### Hunting through films that contain gallium for a target surface energy

My aim was a crystal with a surface energy of 0.57 J/m², within 0.04 J/m², chosen from 10 films that contain gallium. I calculated each candidate's surface energy in turn with PBE in VASP 6.6.1.

For each candidate, the mean nearest-neighbour distance is known from earlier calculations. Here are the values.

```
candidate         crystal structure    film  mean nearest-neighbour distance (Å)
Li2AlGaO4(010)                 C2/m   7.2 Å                                 1.91
Al2GaInN4(100)                  I-4   9.2 Å                                 1.88
Al2Ga3As5(11-20)                R3m   6.1 Å                                 2.47
GaIn2Te3(100)                  Immm   4.3 Å                                 2.88
Ga5As4P(11-20)                  R3m   6.0 Å                                 2.44
Al4GaAs5(11-20)                 R3m   8.1 Å                                 2.46
Ga2InAsP2(100)                 Imm2   8.1 Å                                 2.42
Ga3As2P(010)                   Imm2  12.0 Å                                 2.41
Al2GaAs2P(010)                 Imm2  18.0 Å                                 2.41
ScGaN2(010)                    Pmmn   6.7 Å                                 2.16
```

Earlier results for films that contain gallium show that those with a larger mean nearest-neighbour distance mostly have a lower surface energy, and I used this to guide my choice.

The search opens with Li2AlGaO4(010), whose surface energy turns out to be 1.65 J/m².

The value is too high, so the next candidate has a larger mean nearest-neighbour distance: Ga3As2P(010), at 2.41 Å, giving 0.57 J/m².

That value is what I was looking for, so the search ends with this crystal.